Among 11 crystals of space group P6_3/mmc, one is sought whose effective hole mass equals 0.39 mₑ to within 0.09 mₑ. Candidates are calculated one by one with PBEsol in VASP 6.6.1.

Earlier calculations give the band gap for every candidate. The values are as follows.

```
candidate  band gap (eV)
BaLiAs             0.796
KNbO2              1.214
ScInS3             0.936
KBeSb              0.722
VZn3N3             0.473
LiTaTe2            0.562
Zn2AlInO5          1.607
YAlO3              3.605
K3Mo2BrO7          3.116
CsInO2             2.099
LaLuO3             3.111
```

Among crystals of space group P6_3/mmc, a larger band gap has mostly gone with a larger effective hole mass in earlier results. The choice of candidates follows this. Starting with K3Mo2BrO7, the result is 7.00 mₑ. To bring the value down, a candidate with a smaller band gap is taken: LiTaTe2, at 0.562 eV. The result is 0.90 mₑ. The result exceeds the target. The next candidate should have a smaller band gap, and VZn3N3, at 0.473 eV, is chosen. It yields 0.15 mₑ. The search ends without a match. From the results so far and the rule guiding the search, the wanted crystal should have a band gap between 0.473 eV and 0.562 eV. None of the untried candidates falls in that interval. The closest result was that of VZn3N3, at 0.15 mₑ.